# Selecting the pressure for a given lattice parameter c in CoNiPt2Si2 (R3m)

The question considered here is which pressure brings the lattice parameter c of CoNiPt2Si2 (R3m) to 17.496 Å, to within 0.020 Å. It is answered by calculations in GPAW with PBEsol. Runs were possible at 0, 3, 6 and 12 GPa only, and the discussion below is confined to these settings.

The first calculation, at 0 GPa, gives 17.740 Å. At 3 GPa, the calculation gives 17.618 Å. This setting was selected because the preceding value was too high and because pressure usually shortens the lattice parameters.

Linear estimation from the two latest runs suggests a setting of about 6.0 GPa. The nearest available choice, 6 GPa, is calculated next and yields 17.502 Å. This is sufficiently close to the target value of 17.496 Å, and the search ends here.